# Matching a required ionisation energy within a set of films with (11-20) faces

Using HSE06@PBE in GPAW, the ionisation energy is calculated for one candidate after another, in order to find which of 10 films with (11-20) faces reaches 3.87 eV within 0.20 eV. All calculations use crystal structures that had previously been relaxed with r2SCAN. The band gap of each candidate is known from earlier calculations and is listed below.

```
candidate        crystal structure    film  band gap (eV)
Pb3Se2S(11-20)               P-3m1   8.5 Å          1.748
Cd2TeSe(11-20)                P3m1   8.9 Å          2.169
CsSbF6(11-20)                  R-3   3.8 Å          8.094
HfSiC2(11-20)                 P3m1   5.0 Å          1.148
Cd2PI(11-20)                  P3m1   8.7 Å          2.064
YTeCl(11-20)                P6_3mc   6.4 Å          2.602
RbAsF6(11-20)                  R-3   3.8 Å          8.326
Mg2PCl(11-20)                P-6m2  13.4 Å          2.325
Tl3AsSe3(11-20)                R3m   4.9 Å          2.402
CdSe(11-20)               wurtzite   8.6 Å          2.305
```

Since earlier results for films with (11-20) faces show that a larger band gap mostly accompanies a higher ionisation energy, this relation serves as a guide in choosing among the candidates. The first crystal calculated is Cd2TeSe(11-20), with a result of 6.04 eV. To lower the result, the search moves to a smaller band gap: HfSiC2(11-20), with 1.148 eV, gives 3.99 eV. The result matches the target of 3.87 eV within the tolerance, so this crystal is the one looked for, found after two runs.